The aim here is to find the strain along [0001] under uniaxial stress at which the mean nearest-neighbour distance of Cd8Te5S3 (P3m1) reaches 2.649 Å, within 0.001 Å. Calculations with Stillinger-Weber in LAMMPS provide the answer. Runs are available at -1, 0, +1 and +2 % and at no other settings.

Starting at 0 %, the calculation returns 2.644 Å. So far the result is too low. Physics offers a guide here: stretching a crystal usually moves its atoms apart. Following that hint, the next run uses +2 % and yields 2.655 Å.

A straight line through the last two runs reaches the target at about +0.9 %. The nearest available setting is +1 %, which gives 2.649 Å. The result sits close enough to the target to count as a hit, and the search finishes after three runs.